Finding a crystal with a given mean nearest-neighbour distance among crystals that contain molybdenum

The task: find one of 10 crystals that contain molybdenum whose mean nearest-neighbour distance is 2.6921 Å, within 0.0080 Å. We calculate candidates one by one with optB88-vdW in CP2K.

The table gives the known mean atomic mass of each candidate.

```
candidate     structure  mean atomic mass (u)
TiMoSe4           P-3m1                 76.62
TaW2MoTe8          Pmm2                138.78
NbWMo6             Pmmm                106.56
PtMoTe4            P2/m                133.57
WMoTe4            P-3m1                131.70
TaMoTe2Se2         P3m1                115.01
NbMoSe4              Cm                 84.12
WMoO6            P4/mmm                 46.97
MoSnSe4           P-3m1                 88.42
Ti2Mo2Si5Ge3       Amm2                 53.83
```

Earlier results for crystals that contain molybdenum show that those with a higher mean atomic mass mostly have a larger mean nearest-neighbour distance. We use this to guide the choice.

WMoO6 goes first. It gives 1.9033 Å.

We need a higher value, so we move to a higher mean atomic mass. TaW2MoTe8 has 138.78 u and gives 2.7795 Å.

A straight line through the two latest results points to a mean atomic mass near 129.62 u. The remaining candidate closest to this is WMoTe4 (131.70 u). The calculation yields 2.7673 Å.

A straight line through the last two results puts the target at a mean atomic mass of about 88.06 u. MoSnSe4 comes nearest among those left, with 88.42 u. It gives 2.6926 Å.

That matches the target of 2.6921 Å, and we stop here after four runs.